We have 9 crystals that contain gallium and want one with an effective electron mass of 0.22 mₑ, give or take 0.02 mₑ. Each candidate gets its own PBE+D3(BJ) calculation in SIESTA.

Earlier work has calculated the band gap for all candidates. The table lists them.

| candidate | structure | band gap (eV) |
|---|---|---|
| Ga5InAs5P | Cm | 0.317 |
| GaAlP2 | P-4m2 | 1.576 |
| LiGaF4 | R-3m | 4.265 |
| GaIn3O6 | R3 | 1.113 |
| GaIn3TeSe3 | Cm | 0.316 |
| GaIn2Se3 | Cm | 0.447 |
| AlGa2As3 | R3 | 0.685 |
| AlGa4In3Se8 | P3m1 | 0.670 |
| Al2Ga2InSb5 | Imm2 | 0.362 |

The search draws on a trend in earlier results for crystals that contain gallium. Those with a larger band gap mostly show a larger effective electron mass. Al2Ga2InSb5 goes first, with an effective electron mass of 0.03 mₑ. That is too low, so we pick a crystal with a larger band gap: GaAlP2, with 1.576 eV. It gives 0.47 mₑ. A linear estimate places the target at a band gap of about 0.886 eV. The candidate nearest to that is AlGa2As3, at 0.685 eV, and it gives 0.06 mₑ. Drawing a straight line through the latest two points, we expect the target at a band gap of about 1.033 eV. GaIn3O6, with 1.113 eV, is the nearest choice and returns 0.15 mₑ. After four runs, the search ends without a match. The results so far and the rule that guides the search put the band gap of the wanted crystal between 1.113 eV and 1.576 eV, yet none of the untried candidates falls in that range. The closest result belongs to GaIn3O6, at 0.15 mₑ.